We want the strain along [010] under uniaxial stress that brings the mean nearest-neighbour distance of TiNb3O8 (Cmmm) to 1.9639 Å. A deviation of up to 0.0010 Å is accepted. The runs use r2SCAN, in the unnamed plane-wave code. Bear in mind that the runs are limited to -4.5, -3, -1.5 and 0 %.

To begin, we take 0 %. This yields 1.9857 Å. The result so far is too high. Physics gives a guide here: stretching a crystal usually moves its atoms apart. Following it, we choose -1.5 % and obtain 1.9736 Å. A linear estimate from the last two points puts the target near -2.7 %. We run at -3 %, the closest setting on offer, and get 1.9641 Å. That is close enough to 1.9639 Å. The search stops after three runs.

All of these runs are collected in the following table. They appear in the order they were carried out.

```
strain (%)  mean nearest-neighbour distance (Å)
0                                        1.9857
-1.5                                     1.9736
-3                                       1.9641
```